Searching crystals of space group C2/m for a target density

We look for a crystal with a density of 8.51 g/cm³, allowing 0.10 g/cm³, among 10 crystals of space group C2/m. One candidate at a time is calculated with PBE+D3(BJ) in VASP 6.6.1. The mean atomic mass of each candidate is already known and is listed in the table below.

| candidate | mean atomic mass (u) |
|---|---|
| AgSO3F | 34 |
| LiAsBr4 | 67 |
| Bi4TeSe2 | 160 |
| Sb4Te5Se | 120 |
| ZrHfO4 | 56 |
| Sb4TeSeO4 | 76 |
| Zr2VSe4S2 | 68 |
| VSbF8 | 32 |
| ZrHfTe2Se2 | 114 |
| LiBiBr4 | 89 |

For crystals of space group C2/m, previous results suggest a simple guide: where the mean atomic mass is higher, the density is mostly higher as well. The candidates are picked with this in mind.

We begin with AgSO3F. Its density comes out as 3.90 g/cm³. The value is too low. A higher mean atomic mass should help, so Bi4TeSe2 (160 u) is next. Its result is 8.55 g/cm³. The search ends with this crystal, after two runs.